Adjusting pressure to reach a target density in CdCN2 (R-3m)

This section finds the pressure at which the density of CdCN2 (R-3m) comes to 4.809 g/cm³, within 0.040 g/cm³, using calculations with PBEsol in VASP. Calculations are available only at 0, 5, 10 and 20 GPa.

The search begins at 5 GPa, which gives 5.072 g/cm³.

So far the value is too high. It is known that pressure raises the density, and this points to 0 GPa as the next setting. The calculation there gives 4.827 g/cm³. Since the value is now within the tolerance, no further runs are needed. The search took two runs in all.